Searching crystals of three elements for a chosen minimum direct gap

Among 16 crystals of three elements, one with a minimum direct gap of 4.590 eV within 0.200 eV is the goal. We compute the minimum direct gap candidate by candidate with LDA in GPAW. The structures we use had previously been relaxed with a different method, PBEsol. The table below lists the mean atomic mass of each candidate, which is already known.

```
candidate     structure  mean atomic mass (u)
Zn4Te3Se          P-4m2                  90.4
AlGa2N3          Cmc2_1                  34.7
SiTeO4             Cmmm                  36.6
MgHF       half-Heusler                  14.8
TiSi2O6            C222                  22.2
K2MgF4           I4/mmm                  25.5
Al6MoO12            R-3                  23.7
ScGaO3              R3c                  32.5
LiPN2             I-42d                  16.5
Pb4TeSe3           C2/m                 149.2
Al8As5P3             Pm                  42.7
InHO2            Pmn2_1                  37.0
ZrSnC2            P-4m2                  58.5
NaBiO3              R-3                  56.0
ZrSi3O8              P3                  25.3
CuBS2             I-42d                  34.6
```

The choice follows a trend from earlier results for crystals of three elements: those with a higher mean atomic mass mostly have a smaller minimum direct gap.

We begin with TiSi2O6 and obtain 4.237 eV.

Too low, so we pick a crystal with a lower mean atomic mass. The choice is LiPN2, at 16.5 u, which gives 4.619 eV.

This matches the target of 4.590 eV, and the search stops after two runs.